Among 8 films that contain selenium, which one has an electron affinity of 3.95 eV, within 0.03 eV? I find out with r2SCAN+D3(BJ) calculations in VASP 6.6.1, one crystal at a time. For the structures themselves I relied on a prior relaxation with r2SCAN.

Earlier calculations give the band gap for each candidate, as listed here.

```
candidate,crystal structure,film,band gap (eV)
Zn2TeSe(11-20),P3m1,6.3 Å,2.57
Zn3TeSeS(100),Imm2,8.1 Å,2.01
Mg3HgSe2S2(11-20),P3m1,10.4 Å,2.15
Cd3Se2S(100),I-4m2,8.6 Å,1.83
SnSeS(110),Imma,10.6 Å,0.85
ZnHgSeS(11-20),R3m,8.1 Å,1.55
MgHgSe2(11-20),R3m,8.6 Å,1.75
BiSeI(010),Pnma,8.5 Å,2.21
```

Among films that contain selenium, earlier results show that a larger band gap mostly comes with a smaller electron affinity. So I use the band gap to decide which candidate to try.

For SnSeS(110), the first candidate, I get an electron affinity of 5.20 eV.

Too high. The next candidate should have a larger band gap, so I pick Cd3Se2S(100) (1.83 eV), which gives 4.21 eV.

The last two results, joined by a straight line, point to a band gap of about 2.09 eV. I pick Mg3HgSe2S2(11-20), the nearest remaining candidate with 2.15 eV, which gives 3.95 eV.

That fits 3.95 eV within the tolerance, and the search ends after three runs.